# Finding the pressure at which TaNbSiC (R3m) reaches a target lattice parameter c

At which pressure does the lattice parameter c of TaNbSiC (R3m) reach 19.0838 Å, within 0.0200 Å? This question is answered by calculations with PET-OMat-S in UPET. Only the settings 0, 2.5, 5 and 10 GPa can be used in the calculations.

A first calculation is made at 5 GPa. The result is 19.1207 Å. The value obtained so far is too high. Since pressure usually shortens the lattice parameters, the next run uses 10 GPa, which gives 19.0450 Å. No available setting meets the tolerance. The target of 19.0838 Å falls between the results for the neighbouring settings 5 GPa and 10 GPa, and the closest result is that of 5 GPa, namely 19.1207 Å. Linear interpolation between the two places the target at about 7.4 GPa.